Finding the right biaxial strain in the (001) plane for a chosen volume per atom in Y2ZrO5 (C2/c)

We look for the biaxial strain in the (001) plane that gives Y2ZrO5 (C2/c) a volume per atom of 14.289 Å³, within 0.020 Å³. Each run is a PBEsol calculation in Quantum ESPRESSO. Runs were possible at a fixed set of settings only. These were 0, +0.75, +1.5 and +2.25 %.

The search begins at 0 %, with a result of 14.045 Å³. The current value is too low. Here the physics helps, since stretching a crystal usually gives it more volume. The next setting is therefore +0.75 %. It gives 14.140 Å³.

A linear estimate puts the target at roughly +1.93 %. We try +2.25 %, the nearest setting, and get 14.338 Å³. Somewhere between +0.75 % and +2.25 % is the right setting. We test +1.5 % and get 14.238 Å³. No setting hits the target. +1.5 % and +2.25 % sit next to each other, and their results bracket 14.289 Å³. Both miss by more than the tolerance allows. +2.25 % comes closest, at 14.338 Å³. Drawing a straight line between them puts the target near +1.88 %.